Among 14 crystals of space group I4_1/amd that contain oxygen, a crystal with a volume per atom of 13.5 Å³, within 0.2 Å³, is sought. The candidates are calculated individually with optB88-vdW in SIESTA. The mean atomic mass of each candidate is already known and is listed below.

```json
[
  {"candidate": "HfSiO4", "mean atomic mass (u)": 45},
  {"candidate": "ZrSiO4", "mean atomic mass (u)": 31},
  {"candidate": "YVO4", "mean atomic mass (u)": 34},
  {"candidate": "ZrO2", "mean atomic mass (u)": 41},
  {"candidate": "IrO2", "mean atomic mass (u)": 75},
  {"candidate": "BiVO4", "mean atomic mass (u)": 54},
  {"candidate": "NaLuO2", "mean atomic mass (u)": 57},
  {"candidate": "ScAsO4", "mean atomic mass (u)": 31},
  {"candidate": "BaCu2O2", "mean atomic mass (u)": 59},
  {"candidate": "TiO2", "mean atomic mass (u)": 27},
  {"candidate": "ScVO4", "mean atomic mass (u)": 27},
  {"candidate": "MgZnO2", "mean atomic mass (u)": 30},
  {"candidate": "HfO2", "mean atomic mass (u)": 70},
  {"candidate": "ZnCdO2", "mean atomic mass (u)": 52}
]
```

Earlier results for crystals of space group I4_1/amd that contain oxygen show that those with a higher mean atomic mass mostly also have a larger volume per atom. This relation guides the choice of the next candidate.

For the first candidate, ZrO2, the volume per atom comes out as 14.6 Å³. The last value being too high, ZrSiO4 follows, with a lower mean atomic mass of 31 u. It returns 11.2 Å³. Drawing a straight line through the last two points gives a mean atomic mass of approximately 38 u. Among the candidates not yet calculated, YVO4 (34 u) is nearest, and it gives 13.5 Å³. This is the crystal that was sought, and the search ends here.